### The volume per atom of NaMgSb (P4/nmm) as a function of share of Na replaced by K

This section locates, by PBEsol calculations in VASP 6.6.1, the share of Na replaced by K for which the volume per atom of NaMgSb (P4/nmm) equals 30.32 Å³ within 0.20 Å³. Calculations are available only at 0, 25, 75 and 100 %.

The calculation at 25 %, the starting point, gives 28.21 Å³. With the value too low and only one point available, the direction is unclear. A second run at 75 % gives 30.37 Å³. With this, the search for 30.32 Å³ is complete after two runs.